**Target maximum zone-centre phonon frequency without LO shift for RuSe2 (Pa-3): search over the pressure**

The aim is to find the pressure at which RuSe2 (Pa-3) has a maximum zone-centre phonon frequency without LO shift of 291.5 cm⁻¹, to within 1.0 cm⁻¹. Calculations use PET-OMAD-S in UPET. Calculations can be done at 0, 1.5, 3, 4.5 and 6 GPa only.

The search begins at 0 GPa, which gives 271.2 cm⁻¹. The first run was at an end of the available range, and the result came out too low. This leaves settings on one side only. The next choice is 3 GPa, which gives 281.9 cm⁻¹.

Drawing a straight line through the last two results gives about 5.7 GPa. At 6 GPa, the nearest setting, the result is 292.2 cm⁻¹. This lies within the tolerance. The search stops here, after three runs.